SiGe2 (I-4m2): setting the mean nearest-neighbour distance by biaxial strain in the (110) plane

Sought here is the biaxial strain in the (110) plane that gives SiGe2 (I-4m2) a mean nearest-neighbour distance of 2.4149 Å within 0.0020 Å. The values come from LDA in VASP 6.6.1. At settings other than -2, -1, 0, +1 and +2 %, no runs can be done.

With 0 % as the starting point, the value is 2.4043 Å. The value so far is too low. Since stretching a crystal usually moves its atoms apart, the next run moves to +1 %, which gives 2.4140 Å. After two runs, +1 % gives 2.4140 Å, which meets the target of 2.4149 Å.